The task is to find, among 10 crystals that contain lead, a crystal whose density of states near the Fermi level is 0.099 states/eV per atom within 0.020 states/eV per atom. The calculations use LDA in Elk 10.4.9. They are done one candidate at a time. The atomic positions and cells had already been relaxed with r2SCAN. We already know the mean atomic mass of every candidate. It is listed below:

```
candidate,mean atomic mass (u)
TiPbSe3 (cubic perovskite),98.4
CdPbP2 (P-4m2),95.4
ZnBePb2As4 (I-42m),98.6
CdPbS2 (P4/mmm),95.9
RuPbAsP (P3m1),103.5
PtPb2 (fluorite),203.2
PbS (P4_2/mmc),119.6
IrPbAsP (P3m1),126.3
SrPb3 (Cu3Au type),177.3
Si3Pb (P-4m2),72.9
```

The trend holds within crystals that contain lead. Earlier results link a higher mean atomic mass to a higher density of states near the Fermi level in most cases. So the mean atomic mass guides the choice. The search begins with CdPbS2, which gives 0.162 states/eV per atom. The last result is too high. So the next candidate has a lower mean atomic mass: CdPbP2, at 95.4 u. It gives 0.117 states/eV per atom. This is the crystal we wanted. No further candidates are needed.